The target is a volume per atom of 14.22 Å³ for CuPt (R-3m), with a tolerance of 0.02 Å³. We vary the biaxial strain in the (0001) plane and calculate each setting with PBE in GPAW. We can run the calculation at -1, 0, +1 and +2 %, and at no other setting.

Our starting point is −1 %, which gives 13.88 Å³. The result so far is too low, and stretching a crystal usually gives it more volume. On that basis the search continues with 0 %, which returns 14.05 Å³. The last two points, joined by a straight line, suggest about +1.0 %. We take the nearest available setting, +1 %, which gives 14.21 Å³. This meets the target of 14.22 Å³ within the tolerance, so no further runs are needed.